### Which of the crystals of space group I-4m2 has the wanted band gap?

Using PySCF 2.15.1 with LDA, we calculate the band gap of 8 crystals of space group I-4m2 one at a time until one comes within 0.2 eV of 1.5 eV. The geometries were taken from an earlier relaxation carried out with r2SCAN. We already know the mean atomic mass of each candidate, collected in the table below.

| candidate | mean atomic mass (u) |
|---|---|
| Si4SnC5 | 29.1 |
| Al3SbAs2 | 58.8 |
| GeSb2Te4 | 118.1 |
| Sc2AsPO8 | 27.0 |
| In3AsP2 | 80.2 |
| Zr2SiGeO8 | 34.3 |
| Ge4SnC5 | 46.9 |
| AlSb | 74.4 |

Looking at earlier results for crystals of space group I-4m2, a higher mean atomic mass usually comes with a smaller band gap. The search makes use of this.

The search opens with Zr2SiGeO8, and its band gap is 4.4 eV.

With the result above the target, we try In3AsP2, whose mean atomic mass of 80.2 u is higher. Its result is 0.0 eV.

A linear estimate from the last two results points to a mean atomic mass near 64.6 u. The nearest remaining candidate is Al3SbAs2, at 58.8 u, which yields 1.1 eV.

A linear estimate through the two most recent results gives a mean atomic mass of about 51.0 u. Of the candidates still available, Ge4SnC5 lies nearest at 46.9 u, and its result is 1.5 eV.

This is the crystal we were looking for, so the search stops here.